Task: among 13 crystals of two elements, find one with a shear modulus of 105.35 GPa (tolerance 4.00 GPa). Method: PBEsol, in VASP, one candidate per run. Earlier calculations give the following values of mean nearest-neighbour distance for the candidates.

```
candidate           mean nearest-neighbour distance (Å)
NbPt3 (Cu3Au type)                               2.7925
LiZn (Fd-3m)                                     2.6237
Ag3Au (P4/mmm)                                   2.8539
CaTe (rock salt)                                 3.1499
Ga3Pt2 (P-3m1)                                   2.5240
NbSi2 (P6_422)                                   2.5712
V3W (Fm-3m)                                      2.6059
Pt3S4 (Fd-3m)                                    2.3405
Zr3Ga (Cu3Au type)                               3.0378
MgCd (P4/mmm)                                    3.0122
KAg (P4/mmm)                                     3.4541
CuRh3 (P-6m2)                                    2.6264
CeO2 (fluorite)                                  2.3373
```

In earlier results for crystals of two elements, the shear modulus is mostly lower where the mean nearest-neighbour distance is larger. This is used to select among the candidates.

1. Starting with NbPt3, the shear modulus comes out as 89.98 GPa.
2. Too low, so a crystal with a smaller mean nearest-neighbour distance is next: CuRh3, with mean nearest-neighbour distance 2.6264 Å. It gives 104.90 GPa.

The target is 105.35 GPa, and this crystal meets it. Total: two runs.